We look for the pressure at which Ga3Pt5 (Cmmm) has a volume per atom of 14.512 Å³. A difference of 0.050 Å³ is allowed. The runs use PET-MAD-S 1.6 in UPET. Only a fixed set of settings can be used. These are 0, 5, 10 and 15 GPa.

At 0 GPa, the first run gives 14.906 Å³. So far the result is too high. Because pressure lowers the volume per atom, the next setting is 10 GPa. It gives 14.201 Å³. We draw a straight line through the last two results. It meets the target near 5.6 GPa. We run at 5 GPa, the closest setting, and get 14.527 Å³. This meets the target. At 5 GPa, the value is 14.527 Å³. The search took three runs.

All runs described above are listed here in order.

```
pressure (GPa)  volume per atom (Å³)
0                             14.906
10                            14.201
5                             14.527
```